Sought: the biaxial strain in the (0001) plane that gives Al2GaAsP2 (P3m1) a volume per atom of 21.291 Å³, within 0.050 Å³. All runs were made with LDA in CP2K. No settings other than 0, +1, +2 and +3 % were considered in the calculations.

The search is started at 0 %, where 20.671 Å³ is obtained. The next run used +1 %, which gave 20.984 Å³. This setting was chosen on the side indicated by physics, since stretching a crystal usually gives it more volume and the preceding value was too low.

The target is estimated at about +2.0 % by a straight line through the two latest runs. The nearest setting that can be used is +2 %, and it gives 21.300 Å³. The target 21.291 Å³ is thereby reached within the tolerance, and no further runs were made.